On locating a prescribed band gap among crystals that contain potassium

One of 8 crystals that contain potassium with a band gap of 6.6 eV, within a tolerance of 0.2 eV, is sought. The candidates are calculated in turn with r2SCAN, using GPAW 26.7.0. Prior to these calculations, the structures had been relaxed with PBE. The table below lists the known mean atomic mass of each candidate.

| candidate | structure | mean atomic mass (u) |
|---|---|---|
| K2Au2I3Br3 | Fmm2 | 109.25 |
| K2ClF | P4/mmm | 33.16 |
| K2MgZnF6 | Fm-3m | 28.19 |
| CsKAgSbCl6 | F-43m | 61.43 |
| K8Te3Se | Pm-3m | 64.55 |
| KNa | CsCl type | 31.04 |
| KBH4 | F-43m | 8.99 |
| Cs3KBr4 | Im-3m | 94.68 |

Earlier results for crystals that contain potassium show that those with a higher mean atomic mass mostly have a smaller band gap. This is used to guide the choice of candidates.

The first candidate is K8Te3Se, for which a band gap of 2.4 eV is obtained. To raise the result, a crystal with a lower mean atomic mass is required, and KBH4, with 8.99 u, is selected. It gives 6.6 eV. With this, the crystal that was sought has been found.